## Search among crystals of space group P-4m2 for a given density

The question is which of 9 crystals of space group P-4m2 reaches a density of 5.335 g/cm³, within 0.100 g/cm³. Candidates are calculated one after another using PBE+D3 in VASP. Each candidate is listed with its mean atomic mass, which is already known.

\begin{tabular}{lr}
\hline
candidate & mean atomic mass (u) \\
\hline
Hg2TeS & 140.21 \\
Zn2SeS & 60.45 \\
Cd2TeS & 96.12 \\
AlInP2 & 50.94 \\
Al2SbAs & 62.66 \\
In2AsN & 79.64 \\
AlBP2 & 24.93 \\
In2AsP & 83.88 \\
Zn2TeS & 72.60 \\
\hline
\end{tabular}

For crystals of space group P-4m2, earlier calculations found a higher density mostly where the mean atomic mass is higher. The next candidate is picked on that basis.

In2AsP is calculated first and gives 5.090 g/cm³.

To raise the result, the next crystal has a higher mean atomic mass: Cd2TeS, at 96.12 u. Its calculation gives 5.362 g/cm³.

Found after two runs: this crystal is within the tolerance of the target value.